Question: what biaxial strain in its plane gives TaS2 (single layer) a maximum zone-centre phonon frequency without LO shift of 356.0 cm⁻¹, within 0.8 cm⁻¹? Runs at several settings with PET-MAD-S 1.6 in UPET answer it. Possible runs are restricted to the settings 0, +0.75, +1.5 and +3 %.

Starting at 0 %, the value comes out as 362.8 cm⁻¹.

First run: extreme setting, value too high. Only the settings on one side remain, so +0.75 % comes next. Result: 356.4 cm⁻¹.

This is within the tolerance, so the search stops here.